Target: a volume per atom of 10.39 Å³ for HfMo3N4 (C2/m), with a tolerance of 0.01 Å³. We vary the strain along [100] under uniaxial stress and calculate each case with PBEsol in SIESTA. Any run has to use one of 0, +1.2, +2.4 and +3.6 %. Settings in between are not available.

At 0 % the result is 10.27 Å³. The value so far is too low. Since stretching a crystal usually gives it more volume, the next setting to try is +2.4 %, and it gives 10.38 Å³. That is within the tolerance, so the search stops here.